## Crystals that contain niobium screened for a target formation energy

The aim is to identify, among 10 crystals that contain niobium, one with a formation energy of -0.76 eV/atom (within 0.05 eV/atom), calculating candidates one after another with r2SCAN+SOC in the unnamed plane-wave code.

Each candidate's volume per atom has been obtained in earlier calculations. The values are summarised in the following table.

<table>
<tr><th>candidate</th><th>structure</th><th>volume per atom (Å³)</th></tr>
<tr><td>NbVN2</td><td>Pmm2</td><td>9.73</td></tr>
<tr><td>ZrNbC2</td><td>P-3m1</td><td>12.11</td></tr>
<tr><td>TaNb6</td><td>I4/mmm</td><td>18.03</td></tr>
<tr><td>TaNbP2</td><td>P4/mmm</td><td>16.14</td></tr>
<tr><td>Nb4C3N</td><td>Fmm2</td><td>11.38</td></tr>
<tr><td>ZrNb2CN2</td><td>P3m1</td><td>11.38</td></tr>
<tr><td>TiNbAlC</td><td>P-3m1</td><td>14.22</td></tr>
<tr><td>HfNbN2</td><td>Pmm2</td><td>11.35</td></tr>
<tr><td>NbAl2W5</td><td>P-4m2</td><td>15.65</td></tr>
<tr><td>Nb6CN2</td><td>P-31m</td><td>13.66</td></tr>
</table>

For crystals that contain niobium, earlier results indicate that the formation energy is mostly higher where the volume per atom is larger. This relation was used to choose candidates. To begin, HfNbN2 is taken, giving a formation energy of -1.39 eV/atom. Since the value is below the target, the next choice is TiNbAlC, whose volume per atom is larger at 14.22 Å³. The result is -0.73 eV/atom. The search thus ends with this crystal, which meets the target within the tolerance.